The task is to find the pressure that brings the lattice parameter a of PdPtSiGe (Pm) to 5.676 Å, within 0.006 Å. Each run uses PBEsol in the unnamed code. Only the settings 0, 2.5, 5 and 10 GPa are available for this search.

The first run, at 2.5 GPa, gives 5.658 Å. So far the result is too low, and pressure usually shortens the lattice parameters. The next run therefore uses 0 GPa and yields 5.687 Å. No available setting meets the target of 5.676 Å. It lies between the results for the neighbouring settings 0 GPa and 2.5 GPa, neither of which comes close enough. The nearer one, 0 GPa, gives 5.687 Å, and linear interpolation places the target near 0.9 GPa.